## Adjusting biaxial strain in the (001) plane to reach a chosen density in BaSrHf2O6 (P4/mmm)

The question was at which biaxial strain in the (001) plane the density of BaSrHf2O6 (P4/mmm) came to 7.52 g/cm³, within 0.01 g/cm³. This was answered by PBE calculations in Quantum ESPRESSO. Settings available for the runs: -0.8, 0, +0.8 and +1.6 %. Nothing in between could be run.

The first run, at 0 %, gave 7.71 g/cm³. The value so far was too high. Since stretching a crystal usually lowers its density, the next run used +1.6 %, on the side this pointed to, and gave 7.52 g/cm³. The search ended here, since the result was inside the tolerance. Total: two runs.